Crystals of space group Amm2: a search on Debye temperature

We look for a crystal among 9 crystals of space group Amm2 with a Debye temperature of 268 K. A deviation of up to 20 K is accepted. Each candidate is calculated separately with UPET at the PET-OMat-S level. For each candidate, the mean nearest-neighbour distance is known from earlier calculations. The table lists these values.

```
candidate   mean nearest-neighbour distance (Å)
Si5Ge2Sn                                  2.423
Zn3GaNi3As                                2.547
ZrNbCu2                                   2.622
Sr2VSbO6                                  2.020
Mn3Ni3Ge2                                 2.496
NbVTe5                                    2.683
ZrCo2WO8                                  1.846
VW2N3                                     2.146
B8SbAsP6                                  1.986
```

The choice is guided by earlier results for crystals of space group Amm2. They show that a larger mean nearest-neighbour distance mostly comes with a lower Debye temperature.

We start with Si5Ge2Sn. The result is 412 K.

Since the value is too high, we look for a larger mean nearest-neighbour distance. ZrNbCu2 has 2.622 Å. It gives 190 K.

Drawing a straight line through the last two results gives a mean nearest-neighbour distance of about 2.552 Å. We pick Zn3GaNi3As, whose mean nearest-neighbour distance of 2.547 Å is closest. It gives 272 K.

The target is met by Zn3GaNi3As, which gives 272 K, after three runs.